The Debye temperature across crystals that contain platinum: a search for one value

Which of 12 crystals that contain platinum has a Debye temperature of 271 K, within 7 K? We calculate the Debye temperature with r2SCAN in the unnamed plane-wave code, one candidate at a time.

We already know the mean nearest-neighbour distance of each candidate from previous calculations. The values are as follows.

| candidate | mean nearest-neighbour distance (Å) |
|---|---|
| ThPt3 (Cu3Au type) | 2.98 |
| CrPdPt3 (Cm) | 2.75 |
| AlCu2Pt (I-4m2) | 2.63 |
| NiPtW2 (Pmmm) | 2.61 |
| PdPtGe (I-4m2) | 2.53 |
| NiPt3Si4 (Pm) | 2.37 |
| PtRuW2 (Pmm2) | 2.73 |
| PdPt3Si4 (Pm) | 2.42 |
| ZnPt3 (Cu3Au type) | 2.75 |
| ZnPt (P4/mmm) | 2.66 |
| LuPtBi (half-Heusler) | 2.87 |
| Li2PtO2 (Immm) | 1.96 |

Earlier results on crystals that contain platinum point to a trend: where the mean nearest-neighbour distance is larger, the Debye temperature is mostly lower. This trend guides the choice.

First we calculate ZnPt, which gives a Debye temperature of 300 K. Too high. A larger mean nearest-neighbour distance should help, so we try CrPdPt3 (2.75 Å) and get 275 K. With this crystal the search is complete after two runs, since it is the one we are looking for.